Finding the biaxial strain in the (0001) plane that gives CdSiN2 (R3m) a chosen in-plane stress

Goal: an in-plane stress of 2.33 GPa for CdSiN2 (R3m), within 0.30 GPa, by choosing the biaxial strain in the (0001) plane. Method: PET-MAD-S 1.6, run in UPET. Only the settings -1, -0.5, +0.5 and +1 % are open to us.

At +0.5 %, the first run yields 1.15 GPa. At this point the value is too low. A known fact helps here: more stretching needs more tensile stress. It points the search toward +1 %. The value for +1 % is 2.41 GPa. The result is close enough to 2.33 GPa. The search is complete after two runs.